# Strain along [010] under uniaxial stress and the volume per atom of NiCuO2 (Pmmm)

Target: a volume per atom of 10.220 Å³ ± 0.006 Å³ for NiCuO2 (Pmmm), by adjusting the strain along [010] under uniaxial stress. Calculations: r2SCAN, the unnamed code. Only the settings -1, -0.5, 0, +0.5 and +1 % are available for runs.

The first run, at 0 %, gives 10.164 Å³.

The current result is too low, and stretching a crystal usually gives it more volume. The search therefore moves to +1 % and obtains 10.219 Å³. This matches the target of 10.220 Å³ within tolerance. The search stops after two runs.